The aim is to find, among 11 crystals of the CsCl type, one with an elastic constant C11 of 147.52 GPa, within 10.00 GPa. We calculate the elastic constant C11 for one candidate at a time with r2SCAN+rVV10 in VASP.

Earlier calculations have already provided the volume per atom for all candidates. They are:

```
candidate,volume per atom (Å³)
TiRu,14.4
AlIr,13.4
CsAu,37.2
AlCo,11.2
CuPd,13.1
ZrCu,17.1
AlNi,11.7
AlRh,13.2
MgAg,17.7
RbAu,33.0
FePt,14.1
```

The choice is guided by earlier results for crystals of the CsCl type, where the elastic constant C11 is mostly lower when the volume per atom is larger. A first calculation for CsAu gives an elastic constant C11 of 24.62 GPa. Since that is too low, we pick MgAg, whose volume per atom is smaller at 17.7 Å³. Its result is 94.47 GPa. Too low. We move to a smaller volume per atom and try TiRu (14.4 Å³), which gives 472.52 GPa. The last two results, joined by a straight line, point to a volume per atom near 17.2 Å³. Of the remaining crystals, ZrCu fits best (17.1 Å³). Its result is 150.75 GPa. This is the crystal the search was after, found after four runs.